The aim was to find which of 9 crystals that contain lithium has an effective electron mass of 0.68 mₑ, within 0.04 mₑ. Candidates were calculated one after another using r2SCAN in GPAW. The crystal structures had been relaxed beforehand with a different method, PBEsol.

The minimum direct gap of each candidate is known from earlier calculations and is listed below.

| candidate | structure | minimum direct gap (eV) |
|---|---|---|
| Li5SbO | F-43m | 1.3 |
| LiTa2AuO6 | R3 | 2.0 |
| Li5AsO | F-43m | 0.9 |
| Li2HgI4 | P-42m | 2.0 |
| LiTaO3 | P4/mbm | 3.2 |
| Li2MoO4 | spinel | 4.3 |
| LiTa2AgO6 | R3 | 2.6 |
| LiGaTe2 | I-42d | 2.3 |
| Li5BiO | F-43m | 0.6 |

Among crystals that contain lithium, a larger minimum direct gap mostly goes with a larger effective electron mass, according to earlier results. We use this to guide the search.

Li2HgI4 was calculated first and gave an effective electron mass of 0.27 mₑ. With the result below the target, we turned to LiTa2AgO6, whose minimum direct gap of 2.6 eV is larger. It yielded 0.90 mₑ. A linear estimate from the last two results places the target near a minimum direct gap of 2.4 eV. The closest remaining candidate is LiGaTe2 (2.3 eV), which gave 0.50 mₑ. After three runs, no candidate met the search criterion. The values obtained, together with the selection rule, place the minimum direct gap of the sought crystal between 2.3 eV and 2.6 eV. No remaining untested crystal has a minimum direct gap in that range. The nearest value, 0.50 mₑ, was obtained for LiGaTe2.